We searched 10 crystals that contain aluminium for a crystal whose formation energy equals -1.3939 eV/atom to within 0.0600 eV/atom, calculating one candidate at a time with PBEsol in VASP. The mean nearest-neighbour distance of each candidate, known from earlier calculations, is listed below.

```
candidate           mean nearest-neighbour distance (Å)
Zn4Al7Ga (R3m)                                    2.568
AlGaAsN (P1)                                      2.062
AlAuO3 (C2/c)                                     1.937
Al3CuPtRh (P4mm)                                  2.586
ScAlBi2O6 (P-6m2)                                 2.045
AlGa2SbN4 (P3m1)                                  1.963
Y2Sc4AlGaN8 (Fmmm)                                2.184
NbAl2Ni (I-4m2)                                   2.668
TiAl6W (P4/mmm)                                   2.682
AlIn4N5 (R-3m)                                    2.252
```

For crystals that contain aluminium, previous results indicated that a larger mean nearest-neighbour distance was mostly accompanied by a higher formation energy. This trend was used to choose the next candidate.

Starting with AlIn4N5, we obtained -0.0869 eV/atom. As the last result was too high, the search moved to a smaller mean nearest-neighbour distance and took AlAuO3 (1.937 Å), giving -1.4250 eV/atom. This matched the target of -1.3939 eV/atom within the tolerance, so this crystal was the one being looked for.